The question is which of 9 crystals of four elements reaches an effective electron mass of 0.330 mₑ, within 0.030 mₑ. Each candidate is calculated in turn, with LDA in VASP.

Table: minimum direct gap for each candidate, from earlier calculations.

| candidate | structure | minimum direct gap (eV) |
|---|---|---|
| Li2NbBiO6 | R-3 | 1.89 |
| Sr2ZrHfO6 | I4/m | 3.90 |
| Ga5SbAs2P2 | I-4m2 | 0.48 |
| GaAuC2O6 | R-3 | 1.38 |
| AlB2PN2 | I-4m2 | 1.12 |
| Ba4Sn5PbO15 | P4/mmm | 1.77 |
| LaYAl2O6 | P4/mmm | 3.46 |
| ZnIn2Se2S2 | Cmm2 | 0.95 |
| MgSnBi2O6 | R3 | 3.21 |

Guide for the search: in earlier results for crystals of four elements, the effective electron mass is mostly larger where the minimum direct gap is larger. The first candidate, Li2NbBiO6, gives 0.702 mₑ. The result is too high. Next is a crystal with a smaller minimum direct gap: Ga5SbAs2P2, with 0.48 eV. It gives 0.055 mₑ. A straight line through the last two results puts the target at a minimum direct gap of about 1.08 eV. Closest among those left is AlB2PN2 (1.12 eV), which gives 0.329 mₑ. It meets the target of 0.330 mₑ within the tolerance. The search stops after three runs.